Finding the strain along [11-20] under uniaxial stress that gives ZrB2 (P6/mmm) a chosen volume per atom

We look for the strain along [11-20] under uniaxial stress that brings the volume per atom of ZrB2 (P6/mmm) to 10.516 Å³, with a tolerance of 0.010 Å³, using PBE calculations in CP2K 2026.2. The set of available settings is limited to 0, +1.2, +2.4 and +3.6 %.

The first calculation is made at 0 % and gives 10.341 Å³. The value so far is too low. Since stretching a crystal usually gives it more volume, the next setting should be +1.2 %, which gives 10.428 Å³. A linear estimate from the last two runs puts the target at about +2.4 %. The nearest setting we can use is +2.4 %, giving 10.514 Å³. This result is close enough to the target, so no further runs are needed.